**Locating a given band gap among crystals that contain oxygen**

The question addressed was which of 9 crystals that contain oxygen would have a band gap of 7.6 eV with a tolerance of 0.2 eV. Calculations with HSEsol in VASP 6.6.1 were performed on one candidate at a time. Before these calculations, the structures were relaxed with HSE06.

For all candidates, the mean atomic mass was available beforehand. The values are listed below.

| candidate | mean atomic mass (u) |
|---|---|
| SiO2 (rutile) | 20 |
| SrSc2HfO6 (P4/mmm) | 45 |
| V2Zn2O7 (C2/m) | 31 |
| SiGeO4 (I-4) | 27 |
| InBiO3 (Cm) | 74 |
| NbAlO4 (P2_12_12) | 31 |
| Ba4SO3 (Cmce) | 79 |
| Sr2VAlO6 (Fm-3m) | 35 |
| Ba2SO (Pnnm) | 81 |

Among crystals that contain oxygen, a higher mean atomic mass had been found mostly to go with a smaller band gap in earlier results. The search made use of this trend.

1. The search began with SiGeO4, which gave a band gap of 6.8 eV.
2. To raise the result, a candidate with a lower mean atomic mass was selected, namely SiO2 (20 u). It gave 7.7 eV.

The crystal was therefore the one sought, and the search concluded.